The task is to find which of 9 crystals that contain fluorine has a band gap of 5.937 eV, within 0.100 eV. The band gap is computed with LDA in Elk 10.4.9, one candidate at a time. Before these calculations, all structures had been relaxed with PBEsol. For each candidate the mean atomic mass is known in advance. The values are as follows.

| candidate | mean atomic mass (u) |
|---|---|
| KF (rock salt) | 29.05 |
| LiF (rock salt) | 12.97 |
| BaIF (P4/nmm) | 94.41 |
| SrHF (half-Heusler) | 35.88 |
| Sr2AsF (P4/mmm) | 67.29 |
| Na2LiTlF6 (Fm-3m) | 37.13 |
| NaF (rock salt) | 20.99 |
| SrF2 (fluorite) | 41.87 |
| BaClF (P4/nmm) | 63.93 |

In earlier results for crystals that contain fluorine, candidates with a higher mean atomic mass mostly showed a smaller band gap. That trend guides the selection here.

Run 1: SrHF, giving 4.215 eV.

That is below the target, so the next candidate should have a lower mean atomic mass: LiF, whose mean atomic mass is 12.97 u. It gives 8.952 eV.

The last two results, joined by a straight line, indicate a mean atomic mass of about 27.55 u. The next candidate is therefore KF, whose mean atomic mass of 29.05 u is closest, and the calculation gives 5.908 eV.

That result is within the tolerance, so this crystal is the one sought.